One candidate at a time, calculations with PBE in CP2K 2026.2 determine the density until one of 9 crystals of space group P6/mmm gives 5.935 g/cm³ within 0.100 g/cm³.

Each candidate comes with a known mean atomic mass, given below.

| candidate | mean atomic mass (u) |
|---|---|
| VB2 | 24.19 |
| YNi5 | 63.73 |
| YGa2 | 76.12 |
| VAl2 | 34.97 |
| Cd | 112.41 |
| Hg | 200.59 |
| LaRu2 | 113.68 |
| VGa2 | 63.46 |
| LaGa2 | 92.79 |

Among crystals of space group P6/mmm, a higher mean atomic mass mostly goes with a higher density, according to earlier results. The search uses this to choose candidates.

1. Starting with LaGa2, the search obtains 6.351 g/cm³.
2. That is too high, so the next candidate has a lower mean atomic mass: YGa2, with a mean atomic mass of 76.12 u. It gives 5.971 g/cm³.

The search ends here, after two runs, with this crystal as the answer.